Calculations with rev-vdW-DF2, performed with CP2K 2026.2, are used to establish at which biaxial strain in the (10-10) plane the density of NbMoSeS3 (P3m1) comes to 5.37 g/cm³ within 0.02 g/cm³. The settings open to calculation are restricted to -2.4, -1.2, 0, +1.2 and +2.4 %.

The search is begun at 0 %, where 5.17 g/cm³ is obtained. The value obtained so far is too low. Since stretching a crystal usually lowers its density, the next run is made at -1.2 %, which gives 5.27 g/cm³. If the last two runs are joined by a straight line, the target is reached at about -2.4 %. The nearest setting that can be used is -2.4 %, where the value is 5.37 g/cm³. The deviation from the target of 5.37 g/cm³ is within the tolerance, so the search stops here, after three runs in all.